Tuning the lattice parameter a of Cu2AgSb (F-43m) by pressure

We want to find the pressure at which Cu2AgSb (F-43m) has a lattice parameter a of 6.3186 Å, to within 0.0060 Å. The calculations are done with r2SCAN in VASP 6.6.1. In this protocol, the allowed settings are fixed to 0, 2, 4 and 6 GPa. Intermediate settings cannot be run.

The starting point is 0 GPa, with a result of 6.4281 Å. Known from physics: pressure usually shortens the lattice parameters. With the current value too high, the search moves to 2 GPa and obtains 6.3871 Å. Drawing a straight line through the last two results, we expect the target near 5.3 GPa. The closest setting we can use is 6 GPa. It gives 6.3155 Å. Since this value is within the tolerance, we stop here, after three runs.

The table below lists every run described above, in the order in which it was made.

| pressure (GPa) | a (Å) |
|---|---|
| 0 | 6.4281 |
| 2 | 6.3871 |
| 6 | 6.3155 |